**Finding the pressure that gives V2MoS6 (P4_2/mnm) the wanted density**

The question was which pressure brings the density of V2MoS6 (P4_2/mnm) to 4.51 g/cm³, give or take 0.02 g/cm³. I answered it with PBEsol runs in VASP. The calculations can only be done at 0, 5, 10 and 15 GPa, so those are the values to pick from.

I began with a run at 0 GPa. It came out at 4.19 g/cm³. So far the value is too low. Since pressure raises the density, the next setting should be 10 GPa. It gives 4.50 g/cm³. This lies within the tolerance of the target. The search took two runs.